### The pressure at which CuSn (NiAs type) reaches a target Fermi velocity

Calculations with PBEsol in VASP 6.6.1 were used to find the pressure at which CuSn (NiAs type) has a Fermi velocity of 11.43 ×10⁵ m/s, within 0.01 ×10⁵ m/s. Runs can be performed at 0, 2, 4 and 6 GPa, and at no other setting.

We started at 0 GPa and obtained 11.34 ×10⁵ m/s. Starting at the limit of the range, the first run gave too low a value. The remaining settings all lie on one side of it. Of these, 4 GPa comes next. Its run gives 11.53 ×10⁵ m/s.

Drawing a straight line through the last two results gives about 1.9 GPa for the target. The closest setting available, 2 GPa, gave 11.44 ×10⁵ m/s. This meets the tolerance. In total, the search required three runs.